Matching a wanted effective electron mass within crystals that contain tin

Candidates come from a set of 12 crystals that contain tin, and rev-vdW-DF2 calculations in VASP give the effective electron mass of each in turn until one reaches 0.34 mₑ, within 0.03 mₑ. Earlier calculations provide the following values of the minimum direct gap for the candidates.

\begin{tabular}{lrr}
\hline
candidate & structure & minimum direct gap (eV) \\
\hline
PbSnS2 & R3m & 0.9 \\
Zr2Sn3Se5S5 & P3m1 & 0.9 \\
Ge7SnSe8 & Cm & 0.8 \\
Sr3SnI8 & P3m1 & 2.1 \\
TaSn2BiO6 & Pmm2 & 1.7 \\
SnO & Pmn2\_1 & 2.1 \\
MgSnP2S6 & C2 & 2.1 \\
SnPb5O8 & P-1 & 2.4 \\
SnS & Pnma & 0.9 \\
PtSnS4 & P2/m & 1.2 \\
GeSnTeSe & P2\_1/m & 0.5 \\
Sn3Se2S4 & P3m1 & 1.0 \\
\hline
\end{tabular}

Earlier results for crystals that contain tin show that those with a larger minimum direct gap mostly have a larger effective electron mass. This guides the choice of the next candidate.

The search begins with PtSnS4. Its effective electron mass comes out at 0.59 mₑ.

This is too high, so the next candidate has a smaller minimum direct gap: GeSnTeSe, at 0.5 eV. It gives 0.19 mₑ.

We next calculate Ge7SnSe8, whose minimum direct gap of 0.8 eV lies nearest to the estimate of about 0.8 eV from a straight line through the last two results. It gives 0.23 mₑ.

Since the value is too low, the next choice is Sn3Se2S4, with a larger minimum direct gap of 1.0 eV. The calculation returns 0.35 mₑ.

This meets the target of 0.34 mₑ, and the search stops after four runs.